The aim here is to find the biaxial strain in the (001) plane for which Fe3Ni (C2/m) has an in-plane stress of -2.95 GPa, to within 0.20 GPa. Calculations were carried out with SIESTA at the PBEsol level. Runs are available at -1.6, -0.8, +0.8 and +1.6 % and at no other settings.

Starting at +1.6 %, we obtain 0.72 GPa. The current value is too high. As more stretching needs more tensile stress, the appropriate next setting is +0.8 %, and this yields 0.50 GPa. As the value moved towards the target without reaching it, we went on to -0.8 %, where the result is -1.14 GPa. The change is in the correct direction but too small. A run at -1.6 %, further along, gives -3.06 GPa. As this falls within the tolerance, the search stops, having taken four runs in total.